The question here is simple: which biaxial strain in the (100) plane gives ZrPtS4 (P2/m) a density of 5.402 g/cm³, to within 0.010 g/cm³? We answer it step by step with r2SCAN+D3(BJ)-ATM calculations in the unnamed code. You cannot pick any setting you like, though. A run can be carried out at -1.6, -0.8, 0, +0.8 and +1.6 % only.

A first run at −1.6 % returns 5.595 g/cm³. With the value currently too high, we can use the fact that stretching a crystal usually lowers its density. This points us to −0.8 %, which gives 5.542 g/cm³. The last two runs define a straight line, which crosses the target near +1.31 %. The closest setting on offer is +1.6 %. It gives 5.395 g/cm³. The result is close enough to the target value of 5.402 g/cm³, so no further runs are needed.